# Finding the biaxial strain in the (0001) plane at which YAlO3 (R32) reaches a chosen minimum direct gap

The task is to find the biaxial strain in the (0001) plane at which YAlO3 (R32) has a minimum direct gap of 5.8 eV, to within 0.1 eV, using calculations with HSE06@PBE in GPAW. Before these calculations, all structures were relaxed with a different method, r2SCAN. Keep in mind that runs are available only at -2, -1, 0, +1 and +2 %, so the answer has to be one of these values.

As a starting point we take 0 %, and the result is 6.1 eV. That is above the target, but one point is not enough to know in which direction to move. A second run at -2 % gives 6.6 eV. A linear estimate from the last two runs puts the target at roughly +1.2 %. The nearest setting available is +1 %, which gives 5.8 eV. Since the value now falls within the tolerance, no further runs are needed, and the search finishes after three runs.